The question is which of 14 bromine-doped crystals reaches a maximum gap near the Fermi level of 3.3 eV, give or take 0.2 eV. Each candidate gets its own HSE06 calculation in the unnamed code.

From earlier calculations we already know the distance to the site's neighbours for every candidate. The table lists them.

| candidate | crystal structure | defect | mean distance to neighbours (Å) |
|---|---|---|---|
| BaTiO3 | R3m | Br-doped, cell of 35 atoms | 2.4882 |
| Ba5Ta4O15 | P-3m1 | Br-doped, cell of 24 atoms | 2.5729 |
| CuInS2 | P-4m2 | Br-doped, cell of 32 atoms | 2.8250 |
| SiO2 | C2/c | Br-doped, cell of 36 atoms | 2.5655 |
| CdGeP2 | I-42d | Br-doped, cell of 32 atoms | 2.8148 |
| AlN | wurtzite | Br-doped, cell of 72 atoms | 2.4493 |
| LiH3C3N3ClO3 | R3m | Br-doped, cell of 56 atoms | 2.1901 |
| HfNb3O6 | R-3 | Br-doped, cell of 40 atoms | 2.6386 |
| BaScCuSe3 | Cmcm | Br-doped, cell of 36 atoms | 2.8235 |
| Ag3AsS4 | Pmn2_1 | Br-doped, cell of 32 atoms | 2.7989 |
| GeS2 | I-42d | Br-doped, cell of 48 atoms | 2.4967 |
| HfO2 | P2_1/c | Br-doped, cell of 24 atoms | 2.5535 |
| AlCdBiTe | R3m | Br-doped, cell of 28 atoms | 2.9580 |
| CdSe | rock salt | Br-doped, cell of 32 atoms | 2.9696 |

For bromine-doped crystals, a larger distance to the site's neighbours has mostly gone with a smaller maximum gap near the Fermi level in earlier results, so that's a useful guide here.

Starting with Br-doped AlN, the result is 5.0 eV. Too high. Next is Br-doped HfNb3O6, whose distance to the site's neighbours is larger at 2.6386 Å, and it gives 0.9 eV. A linear estimate from the last two runs points to a distance to the site's neighbours of around 2.5278 Å. So next is Br-doped HfO2, at 2.5535 Å, and the result is 3.7 eV. The linear estimate from the last two results says distance to the site's neighbours should be about 2.5657 Å. We take Br-doped SiO2, with 2.5655 Å, the closest left, and get 3.2 eV. So this is the crystal we were looking for.